Target: an ionisation energy of 5.95 eV, within 0.04 eV. Candidates: 13 sheets that contain selenium. Method: PBE+D3(BJ) in GPAW, one candidate per run. Values of band gap for each candidate, from earlier calculations, are listed below.

```
candidate,form,band gap (eV)
ZrHf2Se6,single layer,0.4
InCuP2Se6,single layer,0.6
GaSe,"turned 180°, Se over Ga",1.5
Bi5SbTe8Se,2 layers,0.4
HfPt3Se8,single layer,0.6
LiHf2CuSe5,2 layers,0.3
SnSe2,"parallel, Se over Se",0.7
ZrHf2Se2S4,single layer,0.8
Ga5In3Se8,single layer,1.8
TiSnSe4,2 layers,0.0
Bi4Te2Se3S,2 layers,0.4
Bi2Se3,"turned 180°, Se over Bi",0.5
ZnPbSe2,2 layers,0.9
```

Earlier results show that ionisation energies of sheets that contain selenium mostly rise with their band gaps. The choice of candidates follows this.

Starting with Bi2Se3, the result is 5.58 eV. Below target. Next is ZrHf2Se2S4, with a larger band gap (0.8 eV). Result: 5.93 eV. The result matches the target, which identifies this crystal as the one sought and ends the search.